# Finding the pressure for a set lattice parameter c in Mg2Zn3O5 (R3m)

Runs with rigid-ion Morse in LAMMPS determine the pressure at which Mg2Zn3O5 (R3m) has a lattice parameter c of 39.11 Å, within 0.03 Å. Only the settings 0, 2, 4, 6 and 8 GPa are available for this search.

The search begins at 0 GPa, which yields 39.48 Å.

The current value is too high. It is known that pressure usually shortens the lattice parameters. This points the search to 2 GPa, and the run there gives 39.30 Å.

The last two runs, joined by a straight line, point to about 4.1 GPa. The search takes 4 GPa, the nearest available, and obtains 39.13 Å.

With this result inside the tolerance, the search concludes after three runs.